At which share of P replaced by As does the mean nearest-neighbour distance of AlP (zinc blende) come to 2.4172 Å, within 0.0050 Å? This is determined from PBEsol calculations carried out in GPAW 26.7.0. The set of settings at which runs are possible is limited to 0, 25, 50, 75 and 100 %.

The first run, at 25 %, gives 2.3867 Å. The first result lies below the target, but the direction in which to proceed cannot be inferred from one run. At 0 %, the value is 2.3713 Å. A straight line through the last two runs reaches the target at about 75 %. The nearest available setting, 75 %, gives 2.4171 Å. With this result inside the tolerance, the search ends.